**Screening crystals with the spinel structure for a target effective electron mass**

The goal was to identify which of 8 crystals with the spinel structure has an effective electron mass of 0.155 mₑ to within 0.009 mₑ. For this purpose, the effective electron mass was calculated with LDA in SIESTA, one candidate after another. Prior to these calculations, the crystal structures were relaxed with PBE.

The table below lists the band gap of each candidate, as known from earlier calculations.

| candidate | band gap (eV) |
|---|---|
| Ga2CdO4 | 1.472 |
| Al2CdSe4 | 1.157 |
| CdAl2O4 | 2.615 |
| In2CdO4 | 0.753 |
| Sc2ZnO4 | 2.926 |
| Y2CdSe4 | 0.468 |
| ZnIn2O4 | 1.084 |
| Sc2CdO4 | 2.623 |

Earlier results for crystals with the spinel structure link a larger band gap to a larger effective electron mass in most cases, and this tendency served as a guide in choosing among them.

For the first candidate, Y2CdSe4, we obtain an effective electron mass of 0.126 mₑ.

As the value lies below the target, the search continued with In2CdO4, which has a larger band gap of 0.753 eV and gives 0.131 mₑ.

This is below the target, so we turned to a crystal with a larger band gap, namely ZnIn2O4 (1.084 eV), which gives 0.160 mₑ.

This candidate is accordingly the crystal in question, which brought the search to an end.